The task is to find the share of O replaced by F at which HfO2 (rutile) has a lattice parameter c of 3.114 Å, within 0.007 Å. The runs use PBE in GPAW 26.7.0. Only the following settings are available: 0, 6.25, 12.5 and 25 %.

Start at 0 %. Result: 3.241 Å. A value that is too high at an end setting leaves one direction open. The search takes that direction. 6.25 % gives 3.240 Å. The step was in the right direction. It was too small. At 25 % the value is 3.110 Å. The result is close enough to the target 3.114 Å. No further run is needed. By interpolation, the value would be exactly 3.114 Å at about 24.42 %.